Which of 14 crystals that contain silver has a shear modulus of 30.8 GPa, to within 1.0 GPa? To answer this, the shear modulus is calculated for individual candidates in turn, using SevenNet-l3i5 in SevenNet. Values of the mean nearest-neighbour distance from earlier calculations are available for all candidates and are tabulated below.

```
candidate	structure	mean nearest-neighbour distance (Å)
Al3Co2Ag2	Cm	2.4627
Al4CoNiAg2	I4mm	2.5674
Al2AgAuO4	C2/m	1.9815
AlGa3Ag4Te8	C2	2.7044
InAgO2	R-3m	2.1391
ZnAg2GeSe2S2	Fmm2	2.4007
VAlAg4O6	F222	2.0073
ZnNiAgPd	Cm	2.6839
La2YAg3O6	C2/m	2.1508
Ag2HgSnS4	Ama2	2.4903
AlCuAgPt	Pmmm	2.6433
AgSi2P3	Cm	2.2750
CuAgSn2	Pmma	2.7069
ScAg	CsCl type	2.9806
```

The selection relies on a trend seen in earlier results for crystals that contain silver: those with a larger mean nearest-neighbour distance mostly have a lower shear modulus.

1. The first candidate is Ag2HgSnS4, whose shear modulus comes out as 13.3 GPa.
2. To raise the result, the next crystal has a smaller mean nearest-neighbour distance: InAgO2, at 2.1391 Å. Its calculation gives 28.4 GPa.
3. The result lies below the target, so VAlAg4O6 is taken next because of its smaller mean nearest-neighbour distance of 2.0073 Å. It gives 30.4 GPa.

This crystal matches the target of 30.8 GPa within the tolerance. The search ends after three runs.